### Crystals that contain zinc: locating a crystal with a prescribed bulk modulus

Among 10 crystals that contain zinc, the aim was to find one with a bulk modulus of 151.72 GPa within 4.00 GPa. The bulk modulus was calculated for one candidate at a time with AM05 in VASP. The table below gives the volume per atom for each candidate, as obtained in previous calculations.

```
candidate    structure  volume per atom (Å³)
Zn2SO            P-4m2                  15.3
Zn2SeS           P-4m2                  20.9
ZnS           wurtzite                  19.4
ZnS        zinc blende                  19.4
ZnSe       zinc blende                  22.6
Zn2NiCu           Pmmm                  11.9
Zn3Te2Se          P3m1                  26.3
ZnO        zinc blende                  11.9
ZnCu         CsCl type                  12.4
Zn3CdTe4         P-43m                  29.7
```

The choice was guided by earlier results for crystals that contain zinc, in which a larger volume per atom mostly went with a lower bulk modulus. For ZnCu, the first crystal calculated, the result was 133.30 GPa. As the last result was too low, the search moved to a smaller volume per atom and took Zn2NiCu (11.9 Å³), giving 150.76 GPa. This matched the target of 151.72 GPa within the tolerance, so this crystal was the one being looked for.